**Which of the crystals of space group P6_3/mmc that contain oxygen has the minimum direct gap we need**

Here is the search for a minimum direct gap of 3.73 eV, within 0.05 eV, among 8 crystals of space group P6_3/mmc that contain oxygen. The minimum direct gap was calculated for one candidate at a time, with HSE06 in the unnamed code. The crystal structures themselves come from an earlier relaxation with PBE. The mean atomic mass of every candidate is already known and is listed below.

```
candidate  mean atomic mass (u)
CuScO2                    35.12
BaTiO3                    46.64
AlInO3                    37.96
Zn4AlInO7                 39.64
InCuO2                    52.59
ScZn4InO7                 41.02
Zn4GaInO7                 42.93
GaInO3                    46.51
```

Among crystals of space group P6_3/mmc that contain oxygen, a higher mean atomic mass usually goes with a smaller minimum direct gap, at least in earlier results. That steered which candidates I picked. For Zn4GaInO7, the first candidate, the minimum direct gap came out as 2.63 eV. That is too low, so the next candidate had a lower mean atomic mass: AlInO3, at 37.96 u. It gave 4.09 eV. Fitting a straight line to the last two results gives a mean atomic mass of 39.19 u or so for the target. Among the rest, Zn4AlInO7 is closest at 39.64 u, and its value came to 2.88 eV. No luck, I'm sorry to say. The search is done, and whilst the results and the guiding rule suggest a mean atomic mass somewhere from 37.96 u to 39.64 u, there isn't an untried candidate within those bounds. Of everything tested, AlInO3 came nearest, at 4.09 eV.